The aim of this experiment is to find the strain along [001] under uniaxial stress at which Ni3Sn2Sb2 (C2/m) has a volume per atom of 18.63 Å³, with a tolerance of 0.01 Å³. The runs use PBE in VASP 6.6.1. Calculations are available only at the following settings: -0.5, 0, +0.5 and +1 %.

The first run, at +1 %, gives 18.73 Å³. Because stretching a crystal usually gives it more volume, a result that is too high tells us which side to search next. The protocol takes 0 % and obtains 18.66 Å³. From the last two results a linear estimate of -0.43 % follows. The nearest available setting to this is -0.5 %, which gives 18.63 Å³. With this the target of 18.63 Å³ is met within the tolerance, and the search is complete.